We look among 13 crystals that contain antimony for one with an electronic permittivity of 4.390, within 0.300. The candidates are calculated one after the other with PBE, using VASP 6.6.1. The table below lists the minimum direct gap of each candidate, taken from earlier calculations.

```
candidate  structure  minimum direct gap (eV)
BSbO4         P6_422                      2.1
K2BiSbO6          R3                      1.6
Al2SbP            Cm                      0.9
BSbO4         P3_121                      2.3
KSbO3            R-3                      2.8
GaSbO4        P3_121                      2.2
LaScSb2O6        R3m                      3.5
PbSb2O6        P-31m                      2.4
Li3SbO4        P-43m                      3.6
AlBSbP           R3m                      1.4
NaSbO3           R-3                      2.8
SiSb2O7       P6_3/m                      1.8
Tl3SbO3          R3m                      1.8
```

Earlier results for crystals that contain antimony show that those with a larger minimum direct gap mostly have a lower electronic permittivity. This guides the choice of the next candidate. The search begins with NaSbO3, for which the calculation gives 3.306. The result is below the target. We therefore move to a smaller minimum direct gap and take PbSb2O6 (2.4 eV), which gives 4.441. That matches the target, 4.390, and the search ends here.